### ZrSe2 (CdI2 type): reaching a target density by varying the share of Se replaced by S

We vary the share of Se replaced by S for ZrSe2 (CdI2 type). The goal is a density of 3.7 g/cm³, within 0.1 g/cm³. The calculations use HSE06+D3 in VASP. The calculations can be done only at 0, 25, 50, 75 and 100 %.

The first setting tried is 75 %. It yields 4.1 g/cm³. We are above the target. With one run, the trend is unknown. The next run is at 25 % and gives 4.9 g/cm³. Draw a straight line through the last two results. It meets the target near 100 %. The closest setting we can use is 100 %, which gives 3.7 g/cm³. At 100 %, the result is 3.7 g/cm³. This lies within the tolerance. The search ends after three runs.